Task: find the biaxial strain in the (0001) plane that gives WTeS (P-6m2) an in-plane stress of 5.225 GPa, within 0.600 GPa. The answer comes from LDA calculations done in SIESTA. Only -2.4, -1.2, +1.2 and +2.4 % are possible as settings for the runs.

Starting at -1.2 %, the calculation gives -3.279 GPa. So far the result is too low. It is known that more stretching needs more tensile stress. This points to +1.2 % as the next setting, which gives 2.722 GPa. By a linear estimate from the last two runs, the target lies at about +2.2 %. The next run uses the nearest setting, +2.4 %, and gives 4.991 GPa. With 4.991 GPa at +2.4 %, the target of 5.225 GPa is met. In total, three runs were made.